For Ir (fcc), the biaxial strain in the (001) plane that brings the volume per atom to 14.27 Å³ within 0.04 Å³ was sought through calculations with PBEsol in the unnamed plane-wave code. Calculations can be performed only at the following settings: -1.5, 0, +1.5 and +3 %.

The calculation at 0 %, the first of the series, gave 14.05 Å³. The result up to this point was too low. This, together with the fact that stretching a crystal usually gives it more volume, led to +1.5 % being calculated next, and 14.29 Å³ was obtained. As this falls within the tolerance, no further settings were examined. Interpolation between the runs places exactly 14.27 Å³ at about +1.38 %.